A target minimum direct gap among crystals of space group R3m

The aim is to find, among 12 crystals of space group R3m, one with a minimum direct gap of 1.01 eV, within a tolerance of 0.05 eV. The calculations use r2SCAN+rVV10 in VASP and are done one candidate at a time. All crystal structures were first relaxed with r2SCAN, and the calculations were then done on those structures.

For all candidates the mean atomic mass is already known. It is listed here.

```
candidate   mean atomic mass (u)
InAlSb2                    96.33
Cd2TeSe                   107.85
Ga7As6P                    69.18
Al2GaIn2P5                 50.82
GaAlAs2                    61.64
SrZrO2                     52.71
AlGa2In2P5                 55.09
AlInAs2                    72.91
MgCdSe2                    73.66
Li2HN                       7.22
YSc3InN5                   40.86
Sc3GaInN5                  38.94
```

In earlier results for crystals of space group R3m, the minimum direct gap was mostly smaller when the mean atomic mass was higher. The next candidate is chosen with this in mind.

First we calculate InAlSb2, which gives 0.83 eV. Too low. Moving to a lower mean atomic mass, the search takes AlInAs2, at 72.91 u, which returns 1.04 eV. So this is the crystal that was looked for, and no further candidates need to be checked.